At which biaxial strain in the (001) plane does the strain normal to the plane of Ti3Sn (Cu3Au type) reach 2.026 %, within 0.300 %? Calculations with r2SCAN in VASP answer this. Only the settings -1.6, -0.8, +0.8 and +1.6 % are available for the runs, so the answer has to be one of these.

The search begins with a run at −0.8 %, which gives 1.209 %. The value so far is too low. Since a crystal that is stretched in a plane usually gets thinner across it, the next setting to try is −1.6 %, which gives 2.472 %. Since −1.6 % and −0.8 % are neighbouring settings whose results enclose the target of 2.026 %, and neither result falls within the tolerance, no available setting meets the target. We report −1.6 %, which comes closest with 2.472 %. A straight line between the two results puts the target at about −1.32 %.